Finding the strain along [0001] under uniaxial stress at which Zn2SeS (R3m) reaches a target band gap

The task is to find the strain along [0001] under uniaxial stress at which Zn2SeS (R3m) has a band gap of 1.49 eV, to within 0.01 eV. Calculations with PBE, performed in FLEUR MaX-R8.1, provide the answer. Structural relaxation was carried out beforehand, with PBEsol. The setup permits calculations at -0.8, 0, +0.8 and +1.6 %, and no other values can be chosen.

We begin at 0 % and obtain 1.54 eV. The value is above the target, and one run alone does not indicate the direction of change. A second run at -0.8 % gives 1.58 eV.

A straight line through the last two runs reaches the target at about +1.00 %. The nearest available setting is +0.8 %, which gives 1.50 eV. Since this is within the tolerance, the search is complete.